Calculations with r2SCAN, run in VASP, were set up to find the pressure at which the change in volume per atom of TiSiO4 (P-3m1) reached −3.2 %, give or take 0.2 %. Only a fixed set of settings was available for the simulations: 2, 4, 6 and 8 GPa.

At 2 GPa, the starting point, the result was −1.6 %. An extreme setting opened the search and produced a value above the target. The next step therefore went the only way left, to 4 GPa, where the result was −3.2 %. With that, the target of −3.2 % was met, and the search stopped.